Selecting among crystals that contain scandium by electronic permittivity

One candidate at a time, PBEsol calculations in VASP give the electronic permittivity of 11 crystals that contain scandium, until one reaches 5.20 within 0.20. Earlier calculations give the minimum direct gap of each candidate, listed below.

| candidate | structure | minimum direct gap (eV) |
|---|---|---|
| ScPO4 | I-4 | 5.330 |
| ScGa2In3N6 | C2/m | 1.540 |
| BaSrScNbO6 | R3 | 2.969 |
| Sc2Ga3InN6 | P-3m1 | 1.676 |
| ScGaIn2O6 | P-6m2 | 1.973 |
| Sc3BiO6 | R3 | 3.013 |
| ScAl2GaN4 | P2/m | 1.766 |
| ScAl3O6 | P-3m1 | 4.203 |
| MgSc2O4 | spinel | 3.832 |
| YScSi2O7 | C2 | 4.912 |
| YScAl2O6 | I-42m | 3.000 |

Among crystals that contain scandium, a larger minimum direct gap mostly goes with a lower electronic permittivity, according to earlier results. This guides the choice of candidates.

The search starts with Sc2Ga3InN6, which gives 9.21. The result lies above the target. Next is ScAl3O6, whose minimum direct gap of 4.203 eV is larger, and the calculation gives 3.70. The last two results define a straight line that meets the target at a minimum direct gap of about 3.515 eV. The nearest remaining candidate, MgSc2O4 at 3.832 eV, yields 4.03. From the last two results, a linear estimate puts the target at about 2.517 eV in minimum direct gap. Among those left, BaSrScNbO6 is nearest at 2.969 eV, and its result is 5.12. That is within the tolerance, which ends the search with this crystal.